### Finding the share of S replaced by Te that gives GaCuS2 (I-42d) the wanted maximum zone-centre vibration frequency

The question addressed here is at which share of S replaced by Te the maximum zone-centre vibration frequency of GaCuS2 (I-42d) reaches 335.80 cm⁻¹, within 3.00 cm⁻¹, and calculations with the unnamed code at the HSE06 level are used to answer it. Calculations are available only at 0, 25, 50, 75 and 100 %, so the answer has to be drawn from these settings.

The search begins at 25 %, where the result is 342.80 cm⁻¹. The result exceeds the target, but one run alone does not reveal which way to move, so a further calculation at 0 % follows and gives 363.99 cm⁻¹. As the previous step moved away from the target, the search turns to the opposite side, at 75 %, where the result is 310.71 cm⁻¹. Drawing a straight line through the last two points suggests roughly 40 %, so the run is made at the nearest setting, 50 %, which yields 328.13 cm⁻¹. The search ended without a suitable setting. The target of 335.80 cm⁻¹ lies between the results for 25 % and 50 %, which are neighbours among the available settings, but neither falls within the tolerance. The closer of the two is 25 %, with 342.80 cm⁻¹, and a straight line between the two results reaches the target at about 37 %.